**A screen of crystals of space group F-43m for a target Debye temperature**

This entry searches 9 crystals of space group F-43m for a Debye temperature of 362 K. A deviation of 10 K is accepted. Each candidate is calculated in turn with MACE-MPA-0 in MACE 0.3.16.

The mean nearest-neighbour distance of every candidate is known from earlier calculations. It is listed below.

```
candidate,mean nearest-neighbour distance (Å)
MnCoIrSi,2.532
FeCo4CuS8,2.186
TiAlIr4,2.715
YZnAlPd,2.882
AlCo4SiO8,1.829
AlCoCuRh,2.542
SiPb6O8,2.025
KBaNbPbO6,2.228
YTaZnRe,2.850
```

Earlier results for crystals of space group F-43m show a trend. Those with a larger mean nearest-neighbour distance mostly have a lower Debye temperature. This guides the choice of candidate.

1. The search starts with YTaZnRe. The result is 239 K.
2. The value is too low. The search moves to a smaller mean nearest-neighbour distance. For MnCoIrSi, with 2.532 Å, the result is 360 K.

This crystal is the one that was looked for.